AlGa3In2P6 (Cm): the share of P replaced by As required for a given volume per atom

The share of P replaced by As at which the volume per atom of AlGa3In2P6 (Cm) reaches 24.4 Å³, within 0.1 Å³, was determined by calculations with PBEsol in VASP 6.6.1. Calculations are restricted to the settings 0, 16.7, 50, 83.3 and 100 %, and no others can be run.

A value of 24.0 Å³ was obtained from the first run, at 83.3 %.

Too low a value was obtained, and one run does not show which way to go. A second run at 50 % gave 23.0 Å³.

A straight line through the last two results gives about 97 % for the target. The nearest available setting is 100 %, which gave 24.4 Å³.

This lies within the tolerance, and the search was stopped after three runs.

For reference, the runs are collected in the table below, in order of execution.

```
share replaced (%)  volume per atom (Å³)
83.3                                24.0
50                                  23.0
100                                 24.4
```